### Fermi velocity of CoRh (R-3m) as a function of biaxial strain in the (11-20) plane

Target: a Fermi velocity of 3.49 ×10⁵ m/s (within 0.01 ×10⁵ m/s) for CoRh (R-3m). The biaxial strain in the (11-20) plane is varied and each setting is calculated with PBEsol in VASP. The answer is limited to the computed settings, which are -3, -2, -1 and 0 %.

At 0 %, the starting point, the result is 3.46 ×10⁵ m/s.
Because the first run, at the end of the range, gave too low a value, all remaining candidates lie on one side. The next is -1 %, with a result of 3.49 ×10⁵ m/s.
This value is close enough to 3.49 ×10⁵ m/s, so no further runs are needed. Total: two runs.